**Searching crystals that contain selenium for a target density**

Among 11 crystals that contain selenium, the workflow searches for one with a density of 4.83 g/cm³ within 0.10 g/cm³. The density is obtained from PBE calculations in VASP, one candidate at a time.

Each candidate's mean atomic mass is already known. The table below lists these values.

\begin{tabular}{lrr}
\hline
candidate & structure & mean atomic mass (u) \\
\hline
Mg2Se & I4/mmm & 43 \\
Si3Bi2TeSe2 & P3m1 & 98 \\
SbSe5 & R-3m & 86 \\
TiGeSe4 & P1 & 73 \\
ZnCd2SeS2 & P-3m1 & 72 \\
PdWSe4 & P-6m2 & 101 \\
Zr2VSe3 & I4/mmm & 78 \\
GaSe5 & P6/mmm & 77 \\
Ti4Se & F-43m & 54 \\
GaBiSe4 & I422 & 99 \\
Mg5ZnBe4Te8Se2 & P1 & 70 \\
\hline
\end{tabular}

For crystals that contain selenium, earlier results indicate that the density is mostly higher where the mean atomic mass is higher. The search uses this to decide which candidate to try.

1. Starting with Mg2Se, the calculated density is 3.20 g/cm³.
2. The result is below the target. The search therefore moves to a crystal with a higher mean atomic mass, Mg5ZnBe4Te8Se2 (70 u), which gives 4.25 g/cm³.
3. By a straight line through the two latest results, the target lies near a mean atomic mass of 85 u. So next is SbSe5, at 86 u: 4.81 g/cm³.

With this result inside the tolerance, the crystal is identified, and the workflow stops after three runs.